Using MACE with MACE-MPA-0, runs at several settings were made to find the pressure at which the mean nearest-neighbour distance of PbBi5 (P-62m) is 3.477 Å, within 0.005 Å. Only the settings 0, 1.5, 3, 4.5 and 6 GPa were available for the runs.

Starting at 6 GPa, the calculation returns 3.433 Å. It is known that pressure usually brings the atoms closer together. As the current value was too low, this pointed towards 4.5 GPa, and that run returned 3.456 Å. From a linear estimate based on the last two runs, the target should be reached at about 3.1 GPa. Running at the nearest available setting, 3 GPa, gives 3.480 Å. This value is sufficiently close to the target, and so no further runs were needed.